The lattice parameter c of In4As3P (R3m) is to reach 41.77 Å within 0.04 Å. The pressure needed is found by calculations with PBE+D3 in CP2K 2026.2. Of all settings, only 0, 1, 2 and 4 GPa can be used for runs.

The first run, at 0 GPa, gives 42.24 Å. It is known that pressure usually shortens the lattice parameters. With the value too high, this favours 1 GPa, which gives 41.99 Å. By a straight line through the last two runs, the target lies at about 1.9 GPa. Run at 2 GPa, the nearest available: 41.76 Å. That matches 41.77 Å within tolerance, and the search stops here, after three runs.

The table lists every run in the order performed.

<table>
<tr><th>pressure (GPa)</th><th>c (Å)</th></tr>
<tr><td>0</td><td>42.24</td></tr>
<tr><td>1</td><td>41.99</td></tr>
<tr><td>2</td><td>41.76</td></tr>
</table>